# Target minimum direct gap of KMgP (P4/nmm) reached through the biaxial strain in the (110) plane

The aim is a minimum direct gap of 1.893 eV for KMgP (P4/nmm), within 0.020 eV. The biaxial strain in the (110) plane required is searched for with PBE in CP2K. Calculations are available for -4.5, -3, -1.5 and 0 % only.

A first run at 0 % gives 1.578 eV. A value that is too low was obtained in the first run, which used the extreme setting. Only one side is therefore left, and -3 % is run next, giving 1.794 eV.

The target is estimated at about -4.4 % by a straight line through the last two points. A run at -4.5 %, the nearest available setting, gives 1.896 eV. The target is thus met within the tolerance after three runs.